A maximum zone-centre phonon frequency without LO shift of 327 cm⁻¹, with a tolerance of 20 cm⁻¹, is to be found among 12 crystals that contain germanium. Each candidate is calculated separately with PBE in CP2K.

The following table lists the mean atomic mass of the candidates, which is known beforehand.

| candidate | structure | mean atomic mass (u) |
|---|---|---|
| Ge3N4 | P6_3/m | 39.1 |
| GeSnSe4 | Cmmm | 84.5 |
| ZrSi2Ge2C | Imm2 | 50.8 |
| Ge2PbSe3 | P-3m1 | 98.2 |
| GeSn | zinc blende | 95.7 |
| GeTe | R3m | 100.1 |
| Pd2SiGe | P2_1/m | 78.4 |
| NiRuGe2 | P2_1 | 76.3 |
| TaWGe2 | P4/mmm | 127.5 |
| NiPdGe2 | Pmn2_1 | 77.6 |
| GeSnO3 | cubic perovskite | 47.9 |
| Sc3AlGe | Pm-3m | 46.9 |

Earlier results for crystals that contain germanium indicate that those with a higher mean atomic mass mostly have a lower maximum zone-centre phonon frequency without LO shift, and the choice was guided by this.

For TaWGe2, taken as the first candidate, 257 cm⁻¹ is obtained. To bring the result up, GeTe was tried, having a lower mean atomic mass of 100.1 u. It gives 143 cm⁻¹. The result for GeTe moved away from the target, against the rule of thumb, so mean atomic mass is evidently not all that matters. The search is continued. To bring the result up, Pd2SiGe was tried, having a lower mean atomic mass of 78.4 u. It gives 338 cm⁻¹. This crystal is thus the one that was sought, found after three runs.